## A search among films that contain arsenic for a given electron affinity

The question is which of 12 films that contain arsenic has an electron affinity of 4.591 eV, within 0.040 eV. The electron affinity is calculated with LDA in VASP 6.6.1, one candidate at a time.

For each candidate the band gap is known from earlier calculations and appears in the following table.

| candidate | crystal structure | film | band gap (eV) |
|---|---|---|---|
| LiAsO3(11-20) | R-3 | 7.2 Å | 2.827 |
| InAgAsI(11-20) | R3m | 6.5 Å | 0.928 |
| PdAs2(001) | Pa-3 | 6.0 Å | 0.149 |
| GaAlAs2(010) | Cm | 4.0 Å | 1.826 |
| Al2InAs3(100) | I-4m2 | 6.1 Å | 0.172 |
| In5SbAs2P2(100) | I-4m2 | 8.6 Å | 0.666 |
| Al2Ga2In2SbAs5(11-20) | – | 8 Å, Sb at the surface | 0.908 |
| Al3AsP2(100) | Imm2 | 3.9 Å | 2.079 |
| Ga2In2As3P(11-20) | R3m | 8.2 Å | 1.039 |
| GaIn2As3(100) | I-4m2 | 4.2 Å | 1.099 |
| Al3Sb2As(010) | Imm2 | 19.0 Å | 0.530 |
| Al2AsP(11-20) | R3m | 9.9 Å | 0.789 |

The choice is guided by earlier results for films that contain arsenic, in which the electron affinity is mostly smaller where the band gap is larger.

The search starts with Al3AsP2(100), which gives 3.986 eV.

The result is too low, which points to a smaller band gap. The next candidate is therefore InAgAsI(11-20), with a band gap of 0.928 eV, and it gives 4.569 eV.

This is the crystal in question, and no further candidates need be examined.